Tuning the mean nearest-neighbour distance of AgAu (P4/mmm) by strain along [100] under uniaxial stress

For AgAu (P4/mmm), which strain along [100] under uniaxial stress gives a mean nearest-neighbour distance of 2.9226 Å within 0.0005 Å? Calculations with PET-OMat-S in UPET 0.3.1 decide. Given: calculations can be carried out at -1, 0, +1 and +2 % and at no intermediate or further setting.

First run, at -1 %: 2.8929 Å. The value is too low. Given that stretching a crystal usually moves its atoms apart, the appropriate next setting is 0 %. The run with 0 % gives 2.9213 Å. The last step went the right way but not far enough, so +1 %, further on, is next. It gives 2.9238 Å. Search ended without a match. Adjacent settings 0 % and +1 % bracket 2.9226 Å, yet neither is within the tolerance. The nearer result is that of +1 %, 2.9238 Å. By linear interpolation, the target would be reached at about +0.5 %.